This section determines the strain along [11-20] under uniaxial stress at which the transverse strain of BN (P6_3/mmc) reaches 0.16 %, within 0.02 %, using rev-vdW-DF2 calculations in Quantum ESPRESSO 7.5. Runs can be carried out at -2, -1, +1 and +2 %, and at no other setting.

Starting at +1 %, the calculation returns -0.09 %. Physical reasoning fixes the next step. The present value is too low, and a crystal that is stretched in one direction usually shrinks across it, so the search continues with -2 %, giving 0.17 %.

This satisfies the tolerance, which concludes the search. The runs, interpolated, indicate that 0.16 % is met exactly at about -1.88 %.